The aim was to identify the thickness of a film with (100) faces at which CaSi (Cmcm) has a density of states near the Fermi level of 0.786 states/eV per atom, within 0.030 states/eV per atom. To this end, PBEsol calculations were carried out with Quantum ESPRESSO. Runs can be performed only at the settings 4.5, 6.7, 9 and 11.2 Å, and no intermediate values are accessible.

A value of 0.541 states/eV per atom resulted from the initial run at 11.2 Å.

The first run was performed at an end of the range of settings and fell short of the target. The remaining candidates therefore lay on one side only, and the calculation was repeated with 9 Å, giving 0.546 states/eV per atom.

As the target had not yet been reached, the setting was moved further to 4.5 Å, where 1.170 states/eV per atom was obtained.

The runs at 4.5 Å and 9 Å lie on either side of the target. An intermediate setting, 6.7 Å, was therefore used, and 0.771 states/eV per atom was obtained.

This is within the tolerance, and the search was therefore ended.